For ZrTiO4 (P2/c), the task is to locate the biaxial strain in the (010) plane that gives a density of 4.44 g/cm³, with a tolerance of 0.01 g/cm³. The runs are done with PBEsol in the unnamed code. It is worth keeping in mind that the runs are limited to a fixed set of settings, namely -1, 0, +1 and +2 %.

Our first run is at 0 %. It gives 4.41 g/cm³. As stretching a crystal usually lowers its density, and the present value is too low, the search moves towards -1 %. With this setting we obtain 4.45 g/cm³. This result is close enough to the target of 4.44 g/cm³, and the search stops after two runs. By interpolation between the runs, exactly 4.44 g/cm³ corresponds to about -0.75 %.